The task is to find, among 12 crystals that contain platinum, one with a transverse speed of sound of 2.134 km/s within 0.070 km/s. Each candidate is calculated in turn with PET-OMat-S in UPET 0.3.1.

Already available for every candidate is its mean atomic mass:

| candidate | mean atomic mass (u) |
|---|---|
| MnAl5Co2CuPt (Pm) | 57 |
| Al8CoPtRh4Ru2 (I4mm) | 68 |
| CaPt2 (cubic Laves) | 143 |
| Ni3PtSiGe (P3m1) | 79 |
| Al8CoNiPt2Ru4 (I4/mmm) | 70 |
| PtIrWMo (Pmmm) | 167 |
| Ni3Pt5Si3Ge (Pm) | 109 |
| CoPtTe2 (P-3m1) | 127 |
| Au7Pt (Fm-3m) | 197 |
| VPt4 (I4/m) | 166 |
| Co2Ni8PdPt (Pm) | 74 |
| Pt8Si3Ge (Pm) | 143 |

To choose the next candidate, use the trend seen earlier for crystals that contain platinum: those with a higher mean atomic mass mostly have a lower transverse speed of sound. Candidate one, Pt8Si3Ge, has a transverse speed of sound of 1.578 km/s. Since the value is too low, the search moves to a lower mean atomic mass. The choice is Ni3Pt5Si3Ge (109 u), which gives 1.584 km/s. That is too low, so a crystal with a lower mean atomic mass comes next: Ni3PtSiGe, with a mean atomic mass of 79 u. It gives 2.143 km/s. Since this result meets the target within the tolerance, this crystal is the answer.